For TaWMo2Se8 (Pmm2), runs with r2SCAN+D3(BJ) in VASP search for the biaxial strain in the (010) plane that brings the volume per atom to 21.18 Å³, within 0.05 Å³. Runs are possible only at 0, +0.75, +1.5 and +2.25 %.

At 0 %, the first run gives 20.84 Å³. It is known that stretching a crystal usually gives it more volume. With the current value too low, that points to +0.75 %, and the run there gives 21.09 Å³. Not yet far enough. At +1.5 %, further along, the value is 21.34 Å³. Closest to the target of 21.18 Å³ is +0.75 %, at 21.09 Å³, but it still lies outside the tolerance, as does the other neighbouring setting. The two settings, +0.75 % and +1.5 %, bracket the target. A straight line between their results meets it at about +1.02 %.